Among 8 point defects in crystals that contain sulfur, the aim is a change in volume per atom of 2.387 % (tolerance 0.200 %). Candidates are calculated one by one using MACE-MPA-0 in MACE 0.3.16. Earlier calculations give the distance to the site's neighbours of each candidate:

| candidate | crystal structure | defect | mean distance to neighbours (Å) |
|---|---|---|---|
| ZnHgS2 | P3m1 | Li-doped, cell of 36 atoms | 2.392 |
| ZnCu2SnSe3S | Cm | Br-doped, cell of 32 atoms | 2.845 |
| CdHgS2 | R3m | Cu-doped, cell of 28 atoms | 2.329 |
| CsLaS2 | R-3m | Sb-doped, cell of 28 atoms | 3.216 |
| Zn5CdSe3S3 | P3m1 | 20% Ga | 2.514 |
| Cu3AsS4 | Pmn2_1 | Si-doped, cell of 32 atoms | 2.173 |
| In4CdP4S | R3m | Ge-doped, cell of 40 atoms | 2.446 |
| RbYSO | Pmm2 | Te-doped, cell of 32 atoms | 2.961 |

For point defects in crystals that contain sulfur, a larger change in volume per atom has mostly been found together with a larger distance to the site's neighbours, and the selection relies on this.

1. For Cu-doped CdHgS2, the first candidate, the change in volume per atom comes out as -2.735 %.
2. This is too low, so a crystal with a larger distance to the site's neighbours follows: Sb-doped CsLaS2, with 3.216 Å. It gives 2.348 %.

The search concludes with this crystal, which matches the target.